# Pressure needed for a given density in HgSe (zinc blende)

At which pressure does HgSe (zinc blende) reach a density of 8.109 g/cm³, within 0.010 g/cm³? Runs with r2SCAN in VASP answer this. Runs are possible only at 0, 0.5, 1 and 2 GPa.

The first calculation, at 0 GPa, returns 7.817 g/cm³. As pressure raises the density, a value that is too low calls for a step toward 0.5 GPa. That run gives 7.895 g/cm³. Straight-line estimate: 1.87 GPa. Next run at 2 GPa, the nearest available, returns 8.108 g/cm³. This is within tolerance of the target, so the search ends.